# Matching a wanted minimum direct gap across crystals that contain fluorine

Which of 11 crystals that contain fluorine reaches a minimum direct gap of 3.62 eV, within 0.20 eV? To answer this, the minimum direct gap is computed with PBE in ABINIT 10.8.3 for one candidate at a time. Each candidate's formation energy has been calculated before, and the table below summarizes these results.

```
candidate,structure,formation energy (eV/atom)
LiInF4,R-3m,-2.54
LiZnF3,cubic perovskite,-2.36
Cs4AgF5,C2/m,-2.27
MgCuF3,P2/m,-2.47
BaCuOF,P4/nmm,-1.96
Ba2Ti2N3F3,P-4m2,-2.22
ZnHF,half-Heusler,-0.76
TiNF,half-Heusler,-1.84
CsPbF3,Amm2,-2.51
K4LiInF8,C2/m,-2.71
SrF2,fluorite,-3.94
```

The choice is guided by earlier results for crystals that contain fluorine, where the minimum direct gap is mostly smaller when the formation energy is higher.

For Ba2Ti2N3F3, the first crystal calculated, the minimum direct gap is 1.40 eV. With the last result too low, K4LiInF8 is chosen next for its lower formation energy of -2.71 eV/atom. Its calculation gives 4.07 eV. A linear estimate based on the last two results points to a formation energy of about -2.63 eV/atom, so LiInF4, whose formation energy of -2.54 eV/atom is nearest among those left, is calculated next. It gives 4.10 eV. The result for LiInF4 moved away from the target, against the rule of thumb, which shows that formation energy is not all that matters. The search continues. Since the result lies above the target, a crystal with a higher formation energy is taken next: LiZnF3, at -2.36 eV/atom, which gives 5.32 eV. Against the rule of thumb, the result for LiZnF3 lies further from the target than before, so the formation energy does not account for everything. The search proceeds. Since the result lies above the target, a crystal with a higher formation energy is taken next: Cs4AgF5, at -2.27 eV/atom, which gives 3.55 eV. This crystal satisfies the target within the tolerance, which ends the search after five runs.